**Choice of share of P replaced by As to reach a specified lattice parameter a for AlP (wurtzite)**

The question addressed here is which share of P replaced by As gives AlP (wurtzite) a lattice parameter a of 4.0892 Å, to within 0.0090 Å. Runs are carried out with RPBE in SIESTA 5.4.2. The set of permitted settings is limited to 0, 16.7, 66.7, 83.3 and 100 %, and any run must use one of these.

The first run, at 0 %, gives 3.9103 Å.

Next is 66.7 %, which gives 4.0249 Å. It was chosen because the first run, at an extreme of the range, gave a value below the target, so only one side of the range was left to search.

The step helped but fell short, and so 83.3 %, beyond it, is tried next. It gives 4.0546 Å.

The change was in the right direction but too small. A run further along, at 100 %, gives 4.0845 Å.

The target is reached to within tolerance, and the search ends.